## Screening crystals that contain potassium for a chosen elastic constant C11

Let us find, among 16 crystals that contain potassium, one whose elastic constant C11 is 16.3 GPa within 3.0 GPa. We calculate the candidates one by one with PET-OMAD-S in UPET 0.3.1.

Here is the mean nearest-neighbour distance of each candidate, taken from earlier calculations.

| candidate | mean nearest-neighbour distance (Å) |
|---|---|
| K4HgP2 (R-3m) | 2.89 |
| RbKH2 (R-3m) | 2.87 |
| KLaTe2 (R-3m) | 3.28 |
| K3BrCl2 (I4/mmm) | 3.13 |
| K5Ca2Bi3 (I4/mmm) | 3.49 |
| KHF2 (I4/mcm) | 1.55 |
| KAuF4 (I4/mcm) | 2.06 |
| K2TaSbO6 (Fm-3m) | 2.15 |
| K3Sb (Fm-3m) | 3.63 |
| KGeSb (P6_3mc) | 2.95 |
| K2Pt (antifluorite) | 3.24 |
| KCu4S3 (P4/mmm) | 2.42 |
| KHgBr3 (cubic perovskite) | 2.98 |
| K2IBr (P4/mmm) | 3.40 |
| KCu2Se2 (I4/mmm) | 2.62 |
| KGaS2 (I-42d) | 2.49 |

Earlier results for crystals that contain potassium show that those with a larger mean nearest-neighbour distance mostly have a lower elastic constant C11. We use this to guide the choice.

1. Our first calculation is for K2Pt, and it gives an elastic constant C11 of 31.5 GPa.
2. That's above the target. Next is K2IBr, whose mean nearest-neighbour distance is larger at 3.40 Å, and it gives 21.2 GPa.
3. Drawing a straight line through the last two points, we expect the target near a mean nearest-neighbour distance of 3.48 Å. The closest candidate left is K5Ca2Bi3, at 3.49 Å. Its result is 28.7 GPa.
4. So K5Ca2Bi3 did not behave as the rule of thumb predicts. The mean nearest-neighbour distance does not tell the whole story, but we continue the search. Since the result exceeds the target, the next candidate has a larger mean nearest-neighbour distance. This is K3Sb (3.63 Å), which gives 15.9 GPa.

This crystal fits the target, and the search is done.